Using UPET with PET-OMat-S, runs for GaInN2 (R3m) at different values of strain along [0001] under uniaxial stress are made until the volume per atom comes within 0.008 Å³ of 13.833 Å³. Runs can be done at -1, -0.5, 0, +0.5 and +1 % only.

A first run is made at 0 % and gives 13.911 Å³. Result too high at this point. It is known that stretching a crystal usually gives it more volume. Following that, -1 % was tried and gave 13.833 Å³. This meets the tolerance. Search finished.